### Lattice thermal conductivity at 300 K of crystals of space group P-4m2: search for a target value

Among 9 crystals of space group P-4m2, one with a lattice thermal conductivity at 300 K of 179.1 W/(m K), within 6.0 W/(m K), was sought. Each candidate was calculated in turn with PET-OMat-S in UPET 0.3.1.

The candidates, with their transverse speed of sound from earlier calculations, were as follows.

```
candidate,transverse speed of sound (km/s)
Al2SbP,3.2
ScGa5N6,3.9
GaBP2,4.5
B2SbP,4.5
Mg2SeS,2.5
In3AsP2,2.5
Si7Ge,4.7
SiC3,8.6
Si7Sn,4.1
```

Among crystals of space group P-4m2, earlier results had shown that the lattice thermal conductivity at 300 K was mostly higher where the transverse speed of sound was higher. The candidates were picked with this in mind. First, Si7Ge was calculated: 61.2 W/(m K). Since the value fell short of the target, SiC3, with its higher transverse speed of sound of 8.6 km/s, was taken next, giving 185.1 W/(m K). This crystal met the target within the tolerance, so the search ended here.